Using VASP with r2SCAN, we look for the biaxial strain in the (0001) plane at which the in-plane stress of Al2SbAs (R3m) comes to 1.157 GPa, to within 0.200 GPa. At settings other than -1.5, -0.75, +0.75 and +1.5 %, no runs can be done.

Starting at -1.5 % yields -2.221 GPa. It is known that more stretching needs more tensile stress. With the current value too low, that points to -0.75 %, and the run there gives -1.082 GPa. From the last two results, a straight line suggests roughly +0.72 %. The nearest choice is +0.75 %, which gives 1.031 GPa. The target of 1.157 GPa is met within the tolerance, and the search is complete after three runs.